We searched for the share of Lu replaced by Ti that brought the mean nearest-neighbour distance of LuH2 (fluorite) to 2.1786 Å, within 0.0100 Å, using PBE calculations in GPAW. Calculations were possible only at 0, 25, 50, 75 and 100 %, so the search was restricted to these settings.

We started at 50 %, which gave 1.9907 Å.

This came out too low, but one run alone did not show the direction, so a second run followed at 75 %, giving 1.9559 Å.

The last step went the wrong way, so the next run was made on the other side, at 25 %. It gave 2.0193 Å.

Going further in the same direction, we ran the calculation at 0 % and obtained 2.1730 Å.

The value fell within the tolerance around the target of 2.1786 Å, which ended the search.